The question is which of 10 crystals that contain oxygen has a minimum direct gap of 2.47 eV, within 0.20 eV. It is answered by calculating the minimum direct gap of the candidates one by one, with rev-vdW-DF2 in VASP. The table below gives the mean nearest-neighbour distance for each candidate, as obtained in earlier calculations.

| candidate | structure | mean nearest-neighbour distance (Å) |
|---|---|---|
| CO | P2_13 | 1.142 |
| Sc2CdSnO6 | P-3m1 | 2.053 |
| ZrPbCO | P3m1 | 2.182 |
| AlBiO3 | P4mm | 1.940 |
| VInPb2O6 | Pmm2 | 1.979 |
| NbInPb2O6 | Pmm2 | 2.044 |
| Bi2S2O | P4/nmm | 2.519 |
| Zn2Ge3Sn3O8 | P4mm | 2.097 |
| TaInPb2O6 | Pmm2 | 2.064 |
| AlClO | Pmmn | 2.016 |

Among crystals that contain oxygen, a larger mean nearest-neighbour distance has mostly been found together with a smaller minimum direct gap in earlier results. The search is guided by this rule.

First, Bi2S2O is calculated, and a value of 0.91 eV is found.

The value is too low. The next candidate is therefore ZrPbCO, whose mean nearest-neighbour distance of 2.182 Å is smaller, and 0.40 eV is found for it.

For ZrPbCO, the result moved away from the target rather than towards it. It can be seen that mean nearest-neighbour distance is not the only thing that matters. The search is therefore carried on. A smaller mean nearest-neighbour distance should bring the value up, so AlBiO3 is chosen, with 1.940 Å. Its result is 2.49 eV.

The crystal that was sought has thus been found.